The question is which of 11 crystals of two elements reaches an elastic constant C12 of 60 GPa, within 5 GPa. I compute the candidates one by one with MACE-MPA-0 in MACE.

From earlier calculations, I already have the mean nearest-neighbour distance for every candidate:

| candidate | mean nearest-neighbour distance (Å) |
|---|---|
| Al3Ag (Cu3Au type) | 2.868 |
| Co3Pd2 (I4/mmm) | 2.559 |
| Al4Ga (I4/mmm) | 2.853 |
| Mn3Si (P6_3/mmc) | 2.470 |
| Al2Fe (I4/mmm) | 2.466 |
| LiPd (CsCl type) | 2.596 |
| Co2Ir (CdI2 type) | 2.507 |
| BeO (wurtzite) | 1.658 |
| Na3P (ReO3 type) | 2.737 |
| ZrC (rock salt) | 2.365 |
| Ni7Si4 (P-6m2) | 2.318 |

Earlier results for crystals of two elements show that those with a larger mean nearest-neighbour distance mostly have a lower elastic constant C12. I used this to choose among the candidates.

Mn3Si comes first, and its elastic constant C12 is 172 GPa.

Since the value is above the target, I choose Al3Ag, whose mean nearest-neighbour distance is larger at 2.868 Å. Its result is 62 GPa.

So this crystal is the one I was looking for, found after two runs.